In this exercise, the electron–phonon coupling constant of 16 crystals of four elements is calculated candidate by candidate with r2SCAN in the unnamed code, until one is found at 0.14 within 0.03. Earlier calculations provide the Drude plasma energy for every candidate. These values are collected below.

| candidate | structure | Drude plasma energy (eV) |
|---|---|---|
| BaAuSi2Ge | I4mm | 4.9 |
| TaNb2CN2 | P-6m2 | 4.0 |
| TaVRuW | F-43m | 3.2 |
| SrCuPdGe2 | I-4m2 | 5.5 |
| TiNiWMo | F-43m | 4.7 |
| TiNbRhMo | F-43m | 4.0 |
| BaAl2AuGe | I4mm | 3.9 |
| Al3NiPtRu | P4mm | 5.3 |
| GaAgPtRu | F-43m | 5.2 |
| BaIn2AuGe | I4mm | 4.3 |
| TiTaCN | Pmm2 | 3.8 |
| TiVMoC2 | R3m | 4.2 |
| Sr2NiCuAs2 | P-6m2 | 3.2 |
| Ta2NbCN2 | P-6m2 | 3.9 |
| Al3NiCuRu | P3m1 | 5.4 |
| Ni2Pt2SiGe | P4mm | 3.6 |

The choice is guided by a tendency seen in earlier results for crystals of four elements: a higher Drude plasma energy mostly goes with a larger electron–phonon coupling constant.

The first candidate is GaAgPtRu. Its electron–phonon coupling constant comes out as 0.43. This is too high, so a crystal with a lower Drude plasma energy is taken next: BaIn2AuGe, with a Drude plasma energy of 4.3 eV. It gives 0.37. As the result is too high, we proceed to Ni2Pt2SiGe, whose Drude plasma energy of 3.6 eV is lower. The calculation gives 0.12. This crystal is therefore the one sought, and the search ends here.